**Finding the biaxial strain in the (0001) plane that gives La2Cu2SnPb (P-6m2) a wanted in-plane stress**

Question: at what biaxial strain in the (0001) plane is the in-plane stress of La2Cu2SnPb (P-6m2) equal to -2.6 GPa, within 0.2 GPa? Method: PBEsol calculations with SIESTA 5.4.2. The choice is limited to -1.6, -0.8, +0.8 and +1.6 %, the only settings at which runs can be made.

A first run at +1.6 % gives 2.2 GPa.

The current value is too high. Since more stretching needs more tensile stress, we choose -0.8 %, and the result is -1.2 GPa.

A straight line through the last two runs reaches the target at about -1.79 %. The nearest available setting is -1.6 %, which gives -2.5 GPa.

This meets the target within the tolerance, and the search ends.

The runs described above appear below in the same order as they were made.

```
strain (%)  in-plane stress (GPa)
1.6                           2.2
-0.8                         -1.2
-1.6                         -2.5
```